Calculations with PET-OMAD-S in UPET 0.3.1 tell us at which share of Sb replaced by Bi the lattice parameter c of Li3Sb (Fm-3m) equals 6.65 Å within 0.01 Å. The available runs use 0, 33.3, 66.7 and 100 %, and nothing lies in between.

The search begins at 66.7 %, which gives 6.60 Å. Too low, and with only one run we cannot yet choose a direction. At 33.3 %, the second run yields 6.55 Å. We reverse direction, because the last step increased the distance to the target. At 100 % we get 6.65 Å. This lies within the tolerance, so the search stops after three runs.